**Screening crystals that contain arsenic by their minimum direct gap**

We search among 10 crystals that contain arsenic for one whose minimum direct gap equals 0.65 eV to within 0.08 eV. Each candidate is calculated in turn, using r2SCAN in VASP. Before these calculations, the crystal structures had been relaxed with a different method, namely PBEsol. Below, the candidates are listed together with their mean atomic mass, which is already known.

| candidate | structure | mean atomic mass (u) |
|---|---|---|
| Al2AsP | I-42d | 40 |
| In5AsP4 | R3m | 77 |
| Al2B3As5 | R3m | 46 |
| AgAsO2 | C2 | 54 |
| Li3AsO4 | I4/mmm | 20 |
| Al2In2As3P | R3m | 67 |
| Al3InAs3N | Cm | 54 |
| Li6SbAs | R-3m | 30 |
| Al2InAs3 | P3m1 | 66 |
| GaInAs2 | Pm | 84 |

Earlier results for crystals that contain arsenic show that those with a higher mean atomic mass mostly have a smaller minimum direct gap. This trend guides the choice of which candidate to try next.

We start with AgAsO2, for which the calculation gives 2.84 eV. Being above the target, the result points toward a higher mean atomic mass, so we calculate GaInAs2 (84 u) and find 0.27 eV. From the last two points, a straight line reaches the target at a mean atomic mass of about 80 u. We therefore calculate In5AsP4, whose mean atomic mass of 77 u is closest, and obtain 0.78 eV. The results gathered so far, read alongside the rule that steered the search, point to a mean atomic mass somewhere between 77 u and 84 u for the crystal we are looking for. None of the remaining candidates lies in that range, so the search stops here. Of all the crystals computed, In5AsP4 came nearest, at 0.78 eV.